**Searching crystals of space group C2 that contain oxygen for a given Young's modulus**

Which crystal, of 15 crystals of space group C2 that contain oxygen, reaches a Young's modulus of 92 GPa, within 7 GPa? Candidates are calculated singly with PBEsol in the unnamed plane-wave code.

The table lists the volume per atom of each candidate, taken from earlier calculations.

\begin{tabular}{lr}
\hline
candidate & volume per atom (Å³) \\
\hline
LaYSi2O7 & 13.63 \\
LuYSi2O7 & 12.71 \\
LaYTa2O8 & 12.80 \\
Si3SnO8 & 15.56 \\
Sn2CO6 & 11.94 \\
LaYGe2O7 & 14.66 \\
NaLi3Nb4O12 & 12.09 \\
Zr2SnO6 & 23.68 \\
Si2CO6 & 10.32 \\
YScTa2O8 & 11.47 \\
SiGe2SnO8 & 15.31 \\
Si3GeO8 & 14.70 \\
Ti2SnO6 & 18.75 \\
LuYTa2O8 & 11.89 \\
Ge2CO6 & 11.13 \\
\hline
\end{tabular}

Among crystals of space group C2 that contain oxygen, a larger volume per atom has mostly gone with a lower Young's modulus in earlier results. The choice follows this trend.

SiGe2SnO8 comes first. Its Young's modulus is 40 GPa. Too low. Next comes LuYSi2O7, with a smaller volume per atom of 12.71 Å³. Result: 164 GPa. The last two results, joined by a straight line, reach the target at a volume per atom of about 14.22 Å³. Of those left, LaYGe2O7 (14.66 Å³) is closest. It gives 91 GPa. A match. Search finished after three runs.